The task is to find the biaxial strain in the (100) plane at which GaCdPd10As2 (Pmmm) has a density of 10.700 g/cm³, within 0.008 g/cm³. Each trial is a PET-OMAD-S calculation in UPET. The settings at which a run can be made are -1, -0.5, 0, +0.5 and +1 %, and none besides.

A first calculation at -1 % yields 10.786 g/cm³. As the current value is too high and stretching a crystal usually lowers its density, the search moves to -0.5 %. This gives 10.744 g/cm³. The straight line through the last pair of points crosses the target at about +0.02 %, so the next run is at 0 %, the nearest setting. It yields 10.704 g/cm³. We are within the tolerance, so the search is complete.

The table that follows lists each run in turn, in the order in which it was made.

\begin{tabular}{lr}
\hline
strain (\%) & density (g/cm³) \\
\hline
-1 & 10.786 \\
-0.5 & 10.744 \\
0 & 10.704 \\
\hline
\end{tabular}